Question: which of 12 crystals that contain scandium has an elastic constant C11 of 207.9 GPa, within 10.0 GPa? The elastic constant C11 is calculated with PET-OMat-S in UPET 0.3.1, one candidate at a time. Table: volume per atom of the candidates, from earlier calculations.

| candidate | structure | volume per atom (Å³) |
|---|---|---|
| Sr2ScVO6 | P4/mmm | 12.84 |
| ScTaFe4 | P6_3mc | 13.58 |
| LaScBi2O6 | R3 | 15.92 |
| Sc3GeSn | Pm-3m | 25.35 |
| ScV2IN2 | P-6m2 | 14.19 |
| NaLi6Sc | R-3m | 22.15 |
| Y2Sc2InN5 | R-3m | 13.08 |
| MgScTlAg | F-43m | 21.02 |
| Sc2AlGaN4 | R3m | 10.32 |
| Y2Sc5N7 | R-3m | 12.42 |
| Li2ScVRh4 | R-3m | 13.86 |
| ScTi2N | P6_3/mmc | 15.26 |

The selection uses a trend seen in earlier results for crystals that contain scandium: a larger volume per atom mostly comes with a lower elastic constant C11. MgScTlAg is taken first. Result: 79.1 GPa. The value is below the target. The next candidate, LaScBi2O6, has a smaller volume per atom (15.92 Å³) and gives 127.7 GPa. Too low. Moving to a smaller volume per atom, Sr2ScVO6 (12.84 Å³) is calculated next and gives 274.2 GPa. Linear estimate from the last two points: target at a volume per atom of about 14.23 Å³. Closest remaining candidate: ScV2IN2, at 14.19 Å³. Result: 230.2 GPa. From the last two results, a linear estimate places the target at a volume per atom of about 14.87 Å³. The candidate nearest to this is ScTi2N, with a volume per atom of 15.26 Å³. It gives 204.5 GPa. With a deviation from 207.9 GPa inside the tolerance, this crystal is the one sought.